For Al12SbAs9P2 (Pm), we look for the biaxial strain in the (010) plane that brings the mean nearest-neighbour distance to 2.4431 Å, within 0.0030 Å. Each run uses PBE in the unnamed plane-wave code. We can only run calculations at -1.2, 0, +1.2 and +2.4 %, so those are the settings we have to work with.

The first run, at +2.4 %, gives 2.4778 Å. Right now we are too high. Here the physics helps: stretching a crystal usually moves its atoms apart. That points us to 0 %, which gives 2.4530 Å. A straight line through our last two results says about -1.0 %. We pick -1.2 %, the setting nearest to it, and get 2.4368 Å. No setting does the job. The neighbours -1.2 % and 0 % bracket 2.4431 Å, but both miss the tolerance. Of the two, -1.2 % gets nearest, with 2.4368 Å. Interpolating linearly between them, we would hit 2.4431 Å at about -0.7 %.